The task is to find, among 14 crystals of space group I-4m2, one with a bulk modulus of 178 GPa, within 6 GPa. Candidates are calculated one by one with SevenNet-l3i5 in SevenNet 0.13.0. We start from earlier calculations of the volume per atom. The table gives it for every candidate.

```
candidate   volume per atom (Å³)
AlGa4As4N                 20.802
Y2VPO8                    13.143
ZnCd2Te3                  34.025
ZnCd2Se3                  27.731
YTaSi2O8                  11.321
GdFeCoGe2                 16.219
ZnCd2S3                   24.051
Al3SbAs2                  25.994
LuNbSi2O8                 11.102
BaSrCu4O4                 16.105
BaCuIrAs2                 21.501
LuNbGe2O8                 12.018
HfVNiSi2                  14.502
LaTaSiGeO8                12.613
```

Earlier work on crystals of space group I-4m2 links volume per atom to bulk modulus. A larger volume per atom mostly comes with a lower bulk modulus. The choice of candidates follows this.

1. Al3SbAs2 is calculated first and gives 60 GPa.
2. Since the result is too low, the next choice is LaTaSiGeO8, with a smaller volume per atom of 12.613 Å³. The calculation gives 151 GPa.
3. This is too low. The next candidate should have a smaller volume per atom. LuNbSi2O8, at 11.102 Å³, gives 215 GPa.
4. A linear estimate from the last two results points to a volume per atom of about 11.976 Å³. The closest candidate left is LuNbGe2O8, with 12.018 Å³. Its result is 188 GPa.

The search ends without a match. The results so far and the search rule place the wanted volume per atom between 12.018 Å³ and 12.613 Å³. None of the untried candidates falls in that range. The closest result was 188 GPa, for LuNbGe2O8.